At what strain along [001] under uniaxial stress does the uniaxial stress of ZnS (zinc blende) reach 1.0 GPa, to within 0.1 GPa? We answer this with calculations using PBEsol in GPAW. Runs are available only at -1.6, -0.8, +0.8 and +1.6 %, and no intermediate settings may be used.

The first run, at +0.8 %, gives 0.5 GPa.

So far the value is too low. Since more stretching needs more tensile stress, the next setting should lie on the side that corrects this, and we therefore try +1.6 %, which gives 1.0 GPa.

This is within the tolerance of the target, so the search ends here.